Which uniaxial strain along x gives WSi2 (I4/mmm) a volume per atom of 12.74 Å³, allowing 0.03 Å³? The answer comes from calculations with LDA, run in the unnamed plane-wave code. Runs can only be done at -3, -2.5, -2, -1.5, -1, -0.5, 0, +0.5, +1, +1.5, +2, +2.5 and +3 %. Nothing in between is available.

We start at 0 % and obtain 13.14 Å³.

The value so far is too high. Since stretching a crystal usually gives it more volume, the next run moves to -3 %, which gives 12.75 Å³. That is close enough to the target of 12.74 Å³, so the search stops here after two runs.